Our goal is a crystal with a band gap of 0.89 eV, within 0.10 eV, among 9 crystals that contain germanium. With PW91 in GPAW, we calculate one candidate at a time until we find one. The structures entering these calculations come from an earlier relaxation with PBE.

To guide the choice, the table below lists the mean atomic mass of each candidate, which is already known.

```
candidate     structure  mean atomic mass (u)
Co3Ni5Si3Ge5         Pm                 57.35
NaGe              Fd-3m                 47.81
SiGeN2O              Cm                 28.95
Pt2Ru2Si3Ge          Pm                 93.65
Zr2SiGeO8           I-4                 34.26
Ge3N4             I-43d                 39.13
MgGeO3             C2/c                 28.99
Ni4SiGeO8         F-43m                 33.11
Ge2SnTe2S            Cm                 91.87
```

Since earlier results for crystals that contain germanium show that those with a higher mean atomic mass mostly have a smaller band gap, we let the mean atomic mass guide our choice.

We begin the search with MgGeO3, obtaining a band gap of 2.92 eV.

The result lies above the target. Following the rule of thumb, we pick a crystal whose mean atomic mass is higher, namely Co3Ni5Si3Ge5 (57.35 u), and obtain 0.00 eV.

From the last two results, a linear estimate gives a mean atomic mass of roughly 48.71 u. Among the candidates left, NaGe is nearest with 47.81 u. The result is 0.00 eV.

Since we are below the target, the next candidate should have a lower mean atomic mass. We choose Ni4SiGeO8, whose mean atomic mass is 33.11 u, and get 0.82 eV.

This is the crystal we wanted, found after four runs.